At which share of Y replaced by Sc does the lattice parameter a of YB2 (P6/mmm) reach 3.19 Å, within 0.01 Å? To answer this I ran calculations with r2SCAN in VASP. Please keep in mind that the runs are restricted to 0, 25, 50, 75 and 100 %.

The starting point was 100 %, where the result was 3.14 Å.

75 % was tried next, because the first run, made at the end of the range of settings, gave a value that was too low and left candidates on one side only. It gave 3.19 Å. As this is within the tolerance, no further runs were needed. The search took two runs in total.